**Screening crystals that contain arsenic for a target estimated Vickers hardness**

In this exercise we look among 12 crystals that contain arsenic for one with an estimated Vickers hardness of 5.15 GPa, within 0.10 GPa. The estimated Vickers hardness is calculated for one candidate at a time with PBEsol in the unnamed code.

The following table shows the mean nearest-neighbour distance for each candidate, as obtained in earlier calculations.

| candidate | structure | mean nearest-neighbour distance (Å) |
|---|---|---|
| Al2Ga3InAs6 | C222 | 2.47 |
| AlGa5As2P4 | Cm | 2.37 |
| Al3Ga2InAs2P4 | Cm | 2.39 |
| Al2Ga4As3P3 | C2 | 2.39 |
| AlGaIn2As4 | Cm | 2.50 |
| Ga5Sb4As | R3m | 2.58 |
| B7Sb2As2P3 | R3m | 2.03 |
| GaIn5SbAs5 | P3m1 | 2.61 |
| Al3InSb3As | R3m | 2.59 |
| Al2Ga2Sb3As | Cm | 2.55 |
| Al7Sb3As4 | R3m | 2.51 |
| Ga2InAs3 | I-4m2 | 2.49 |

The choice of candidates is guided by earlier results for crystals that contain arsenic, in which a larger mean nearest-neighbour distance mostly comes with a lower estimated Vickers hardness.

The first candidate is Al2Ga4As3P3, and the calculation gives 6.93 GPa. Because the value is above the target, we look for a larger mean nearest-neighbour distance and take Al2Ga3InAs6 (2.47 Å). Its result is 5.78 GPa. A straight line through the last two results puts the target at a mean nearest-neighbour distance of about 2.51 Å. Nearest remaining: Al7Sb3As4 (2.51 Å), which gives 5.11 GPa. That makes this crystal the one sought, and no further candidates need to be checked.